I searched 12 crystals of space group P3m1 for a minimum direct gap of 0.69 eV, with a tolerance of 0.10 eV, calculating one candidate at a time with G0W0@PBE in VASP. I took the crystal structures from an earlier relaxation with PBEsol and did not relax them again.

For each candidate I already had the mean atomic mass, shown in this table.

```json
[
  {"candidate": "MgCdS2", "mean atomic mass (u)": 50.2},
  {"candidate": "Y3AlN4", "mean atomic mass (u)": 43.7},
  {"candidate": "Mg4TeS3", "mean atomic mass (u)": 40.1},
  {"candidate": "YInN2", "mean atomic mass (u)": 57.9},
  {"candidate": "GaBP2", "mean atomic mass (u)": 35.6},
  {"candidate": "MgCdHgSe3", "mean atomic mass (u)": 95.7},
  {"candidate": "Al2GaInN4", "mean atomic mass (u)": 36.8},
  {"candidate": "Y2AlInN4", "mean atomic mass (u)": 47.0},
  {"candidate": "MgZn3O4", "mean atomic mass (u)": 35.6},
  {"candidate": "GaBN2", "mean atomic mass (u)": 27.1},
  {"candidate": "Al5GaN6", "mean atomic mass (u)": 24.1},
  {"candidate": "SiC3", "mean atomic mass (u)": 16.0}
]
```

Earlier results for crystals of space group P3m1 suggest that the minimum direct gap is mostly smaller when the mean atomic mass is higher. That guided my choice.

I started with Al2GaInN4, which gives 2.16 eV.

Since the value is too high, the next choice is YInN2, whose mean atomic mass is higher at 57.9 u. The result is 1.28 eV.

This is too high, so a crystal with a higher mean atomic mass is next: MgCdHgSe3, with 95.7 u. It gives 0.76 eV.

So this is the crystal I was looking for.